Which of 9 crystals of space group Pmmn has a formation energy of -0.623 eV/atom, to within 0.060 eV/atom, is determined by calculating one candidate after another with PBE in the unnamed code. Values of mean nearest-neighbour distance from earlier calculations are given below for all candidates.

| candidate | mean nearest-neighbour distance (Å) |
|---|---|
| Hf2SiC | 2.35 |
| Ag3Sb | 2.98 |
| SrLaPd4Ge4 | 2.69 |
| AlCu3 | 2.58 |
| CaCo2O4 | 1.97 |
| HfVN2 | 2.15 |
| ZrHfO4 | 2.07 |
| NaSbSe2 | 2.86 |
| ZrHfN2 | 2.28 |

Earlier results for crystals of space group Pmmn show that those with a larger mean nearest-neighbour distance mostly have a higher formation energy. This was used to guide the choice of candidates.

The search is started with ZrHfO4, which gives -3.396 eV/atom. This result is too low, so a crystal with a larger mean nearest-neighbour distance is taken next: Ag3Sb, with a mean nearest-neighbour distance of 2.98 Å. It gives 0.027 eV/atom. Assuming a linear relation between the last two points, the target corresponds to a mean nearest-neighbour distance of roughly 2.81 Å. Among the candidates left, NaSbSe2 is closest at 2.86 Å, and it yields -0.628 eV/atom. As this value lies within the tolerance of the target, the search among the crystals was concluded with this candidate.